We determine the share of Si replaced by Ge at which the maximum zone-centre vibration frequency of Si3Sn (P3m1) reaches 332.6 cm⁻¹ to within 10.0 cm⁻¹, using GFN1-xTB calculations in tblite. The search is restricted to the discrete settings 0, 33.3, 66.7 and 100 %.

A first run is performed at 100 % and gives 241.7 cm⁻¹. The starting setting lay at the end of the available range and produced a value that was too low. Only settings on one side are thus admissible, and 33.3 %, tested next, gives 373.9 cm⁻¹.

A straight line through the last two runs reaches the target at approximately 54 %. The nearest available setting, 66.7 %, gives 327.7 cm⁻¹. As this matches 332.6 cm⁻¹ within the tolerance, the procedure is complete after three runs.